Finding the thickness of a film with (10-10) faces that gives AlN (wurtzite) a chosen band gap

The question is which thickness of a film with (10-10) faces brings the band gap of AlN (wurtzite) to 3.96 eV, within 0.01 eV. Runs with HSE06@PBE in GPAW 26.7.0 are used to find it. The geometries used here come from an earlier relaxation with r2SCAN. Runs could be carried out at 8.1, 10.8, 13.5 and 16.2 Å and at no other setting.

At 13.5 Å, the result is 4.03 eV.

This value is too high. A single run does not show which way to go, so a second run is made at 8.1 Å. It gives 3.84 eV.

The target falls between the values obtained at 8.1 Å and 13.5 Å. A run at 10.8 Å, which lies in between, gives 3.96 eV.

The target was 3.96 eV, and this result lies within the tolerance. The search therefore ends.